At what biaxial strain in the (001) plane does the volume per atom of ZrHf2RuN4 (Pmmm) come to 11.394 Å³, within 0.020 Å³? This is settled by calculations with VASP 6.6.1 using PBE. Because runs can be performed only at -1.6, -0.8, 0, +0.8 and +1.6 %, the discussion that follows is confined to these settings.

At −0.8 %, the initial calculation yields 11.285 Å³. The result so far was too low, and since stretching a crystal usually gives it more volume, the next run used 0 %, which gave 11.396 Å³.

This lies within the tolerance, and the search ended there. An interpolation between the runs places the exact value of 11.394 Å³ at about −0.014 %.